This entry seeks, among 16 crystals that contain zinc, one with a formation energy of -0.675 eV/atom, within 0.060 eV/atom. The formation energy is calculated for one candidate at a time with PBEsol in the unnamed code.

The mean atomic mass of each candidate is already known:

```
candidate	structure	mean atomic mass (u)
LaZnSi	P6_3/mmc	77.5
Zn13Fe	C2/m	64.7
Zn2Cd2Te3Se	P3m1	102.2
ZnCd2SnO4	P3m1	59.1
ZnCd5Se6	C2	91.8
MgZn4O5	I4/mmm	36.6
ZnMoO4	I4_1/a	37.6
Zn6Se5S	C2/m	68.3
Mg2ZnCuO4	Pmmm	30.2
SrZnCdAs2	P3m1	83.1
La2TiZnO6	Fm-3m	48.7
MgZnCuO3	P3m1	33.5
MgZnCd3O5	Cm	50.7
MgZn5Te6	Pmm2	93.1
Ba2ZnCoS4	P4/mmm	65.9
Zn3Cd2SeS4	I-4m2	62.8
```

In earlier results for crystals that contain zinc, crystals whose mean atomic mass is higher mostly had a higher formation energy. The search follows this rule within the family.

A first calculation, for Mg2ZnCuO4, yields -1.831 eV/atom.

With the result too low, Zn13Fe is chosen for its higher mean atomic mass of 64.7 u. It returns -0.036 eV/atom.

The last two points, taken on a straight line, suggest a mean atomic mass of about 52.4 u. The best remaining match is MgZnCd3O5, with 50.7 u, and its result is -1.410 eV/atom.

Joining the two latest results by a straight line points to a mean atomic mass of roughly 58.2 u. ZnCd2SnO4, with 59.1 u, is nearest among those left and yields -1.049 eV/atom.

The value is below the target. A candidate with a higher mean atomic mass, Zn3Cd2SeS4 at 62.8 u, gives -0.714 eV/atom.

This crystal matches the target of -0.675 eV/atom and is the one that was looked for. The search ends after five runs.